### Which of the crystals of four elements reaches the wanted mean nearest-neighbour distance?

The goal is a mean nearest-neighbour distance of 2.92 Å, within 0.04 Å, among 11 crystals of four elements. We calculate candidates one by one with LDA in SIESTA.

The known mean atomic mass of every candidate appears in the following table.

<table>
<tr><th>candidate</th><th>structure</th><th>mean atomic mass (u)</th></tr>
<tr><td>SrGe2PbO6</td><td>Fm-3m</td><td>54</td></tr>
<tr><td>GaB3P2N2</td><td>Imm2</td><td>24</td></tr>
<tr><td>MgAlInO4</td><td>R3m</td><td>33</td></tr>
<tr><td>Al8Te3Se3S2</td><td>Pm</td><td>56</td></tr>
<tr><td>Ge2Sb4Te7Se</td><td>Pm</td><td>115</td></tr>
<tr><td>Sr2ZrHfO6</td><td>I4/m</td><td>54</td></tr>
<tr><td>Cs2RbTaSe8</td><td>I-42m</td><td>97</td></tr>
<tr><td>TiTaNbN3</td><td>C2/c</td><td>61</td></tr>
<tr><td>HfTiPb2O6</td><td>P4/mmm</td><td>74</td></tr>
<tr><td>Si3Ge2SnN8</td><td>Pm</td><td>33</td></tr>
<tr><td>MgPbSeC</td><td>R3m</td><td>81</td></tr>
</table>

For crystals of four elements, earlier results link a higher mean atomic mass to a larger mean nearest-neighbour distance in most cases, and we pick candidates accordingly.

Our first calculation, for Si3Ge2SnN8, yields 1.78 Å.

Since the value is too low, we try Ge2Sb4Te7Se, which has a higher mean atomic mass (115 u). It gives 2.95 Å.

This crystal matches the target of 2.92 Å, and the search ends.